The mean nearest-neighbour distance of TaCrO4 (Cmmm) should reach 1.9919 Å, within 0.0020 Å. The biaxial strain in the (001) plane needed for this is found from MACE-MPA-0 calculations in MACE. Calculations are available only at the following settings: -3, -2, -1 and 0 %.

The search begins at 0 %, with a result of 1.9986 Å. Because stretching a crystal usually moves its atoms apart and the value so far is too high, -1 % is the setting to try next. It gives 1.9913 Å. This is within the tolerance, which ends the search after two runs. Interpolation between the runs places exactly 1.9919 Å at about -0.92 %.